## Searching crystals that contain tungsten for a target formation energy

For 12 crystals that contain tungsten, the question is which one has a formation energy of -0.63 eV/atom, give or take 0.02 eV/atom. The formation energy of each candidate is calculated in turn with PBE+D3(BJ) in VASP. The table below lists the mean nearest-neighbour distance of each candidate, taken from earlier calculations.

```
candidate,mean nearest-neighbour distance (Å)
W3MoTe2S6 (Pm),2.45
HfReWMoSe8 (Pmm2),2.55
NbW3Se4S4 (Pm),2.45
NbWSe3S (P3m1),2.52
W3MoSe2S6 (Imm2),2.43
TaWMo2S8 (P-6m2),2.42
Nb2W2TeSe2S5 (Pm),2.48
W4SeS7 (Cm),2.42
WMoSe3S (Pmn2_1),2.49
ZrWTe4 (P2_1/m),2.81
Nb2W2TeSe7 (Cm),2.56
TaW2MoS8 (P3m1),2.42
```

For crystals that contain tungsten, earlier results suggest that the formation energy is mostly higher where the mean nearest-neighbour distance is larger. Candidates are chosen with this in mind.

A first calculation for W3MoSe2S6 yields a formation energy of -0.86 eV/atom. With the result too low, Nb2W2TeSe7 follows, having a larger mean nearest-neighbour distance of 2.56 Å. It gives -0.64 eV/atom. With this result, the search has found its crystal.